Target: an electron affinity of 3.26 eV, tolerance 0.10 eV, among 10 films that contain oxygen. The calculations use optB88-vdW in SIESTA 5.4.2 and treat one candidate at a time. The crystal structures come from an earlier relaxation with r2SCAN. Earlier calculations supply the band gaps listed here for all candidates.

```
candidate       crystal structure    film  band gap (eV)
TaInO4(001)                  P2/c   5.2 Å          2.665
Y2O3(0001)                  P-3m1  17.4 Å          4.307
NbNiO4(001)                  P2/c   7.5 Å          0.188
LaZnSbO(100)               P4/nmm   8.4 Å          0.605
Al4CO4(010)                Cmc2_1   8.6 Å          0.478
YClO(100)                  P4/nmm   3.9 Å          5.176
TaNO(001)                    C2/m  12.8 Å          1.709
MgHf2O5(001)                 Cmcm  15.5 Å          3.860
Sr2TiSnO6(100)             P4/mbm  11.3 Å          2.314
Ba2MgSO6(110)               Fm-3m  11.0 Å          1.242
```

Earlier results for films that contain oxygen show a trend: as the band gap grows, the electron affinity mostly falls. This trend steers the choice of the next candidate.

For LaZnSbO(100), the first candidate, the calculation gives 2.33 eV. The value is too low. Next comes NbNiO4(001), with a smaller band gap of 0.188 eV, and it gives 6.77 eV. The last two results, joined by a straight line, call for a band gap near 0.518 eV. Among the candidates left, Al4CO4(010) at 0.478 eV comes nearest and gives 5.21 eV. No candidate is left to try in the range that matters. The rule guiding the search, together with the results so far, puts the band gap of the wanted crystal between 0.478 eV and 0.605 eV. The closest value so far is 2.33 eV, for LaZnSbO(100). The search ends here.